Target minimum direct gap of ScTeCl (single layer): determination of the required biaxial strain in its plane

Sought is the biaxial strain in its plane at which ScTeCl (single layer) has a minimum direct gap of 1.444 eV, within 0.007 eV. Calculations with PBEsol in GPAW are used. Results can be obtained at 0, +1, +2 and +3 % and at no intermediate or additional settings.

The calculation at +2 % yields 1.492 eV. The value is too high. To find which way to go, a run at +3 % is made, giving 1.536 eV. A straight line through the last two runs reaches the target at about +0.9 %. The nearest available setting is +1 %, which gives 1.448 eV. This is within the tolerance, and the search ends.